The task is to find the biaxial strain in the (0001) plane at which BN (P-6m2) has a minimum direct gap of 4.09 eV, within 0.01 eV, using LDA in SIESTA. Calculations are available only at the following settings: -0.8, 0, +0.8 and +1.6 %.

Starting at 0 %, the value comes out as 4.20 eV. The result lies above the target, and one run cannot show which way to move. The run at +0.8 % gives 4.14 eV. A straight line through the two latest runs gives about +1.47 %. Rounded to the nearest setting, +1.6 %, the run yields 4.08 eV. This is within the tolerance, which ends the search after three runs.